A crystal among crystals of space group R-3 that contain oxygen with the target elastic constant C11

Here is how I searched 11 crystals of space group R-3 that contain oxygen for an elastic constant C11 of 337 GPa, to within 10 GPa. Each candidate was calculated separately with PET-OMat-S in UPET.

I already had the volume per atom of every candidate from previous calculations, listed below.

| candidate | volume per atom (Å³) |
|---|---|
| MgGeO3 | 10.10 |
| MgOsO3 | 10.82 |
| La2AlNiO6 | 11.59 |
| Li2IrWO6 | 10.43 |
| Na2PdO6 | 11.90 |
| MgTiO3 | 10.55 |
| Ba2Zr2Ge3O12 | 12.77 |
| LaPb2BiO6 | 17.18 |
| Li2MoGeO6 | 9.77 |
| MnFeC2O6 | 10.49 |
| VTlO3 | 24.96 |

Earlier results for crystals of space group R-3 that contain oxygen show that those with a larger volume per atom mostly have a lower elastic constant C11, so I used that to guide my choice.

1. I started with MgOsO3, whose elastic constant C11 came out at 235 GPa.
2. As the last result was too low, the search moved to a smaller volume per atom and took MgGeO3 (10.10 Å³), giving 332 GPa.

That makes this the crystal I was after, matching 337 GPa closely enough.